For Ni (fcc), we seek the strain along [111] under uniaxial stress giving a transverse strain of -0.17 %, with a tolerance of 0.03 %, from r2SCAN calculations carried out in VASP. Calculations are available only at -1.5, -0.75, +0.75 and +1.5 %.

At -1.5 %, the first calculation yields 0.37 %.

The value so far is too high. Since a crystal that is stretched in one direction usually shrinks across it, the next run used -0.75 %, which gave 0.18 %.

Drawing a straight line through the last two results gives about +0.63 % for the target. At +0.75 %, the nearest setting available, the result is -0.17 %.

This value falls within the tolerance, and no further runs are needed.